Which share of Zn replaced by Cd gives the target lattice parameter a for ZnTe (zinc blende)

I wanted to find the share of Zn replaced by Cd at which ZnTe (zinc blende) had a lattice parameter a of 6.154 Å, to within 0.006 Å, and ran r2SCAN calculations in the unnamed code to find it. Only the settings 0, 3.7, 6.25 and 12.5 % were available for runs, so I could not check anything in between.

The first run, at 3.7 %, gave 6.131 Å. Too low, and one point was not enough to know the direction. A second run at 6.25 % gave 6.141 Å.

Drawing a straight line through the last two results put the target at roughly 9.6 %, so I ran the closest available setting, 12.5 %. It gave 6.171 Å. The target of 6.154 Å could not be reached with the available settings. It sat between the results for the adjacent settings 6.25 % and 12.5 %, neither of which was within the tolerance. 6.25 % was the closer one, at 6.141 Å, and linear interpolation suggested about 9.0 %.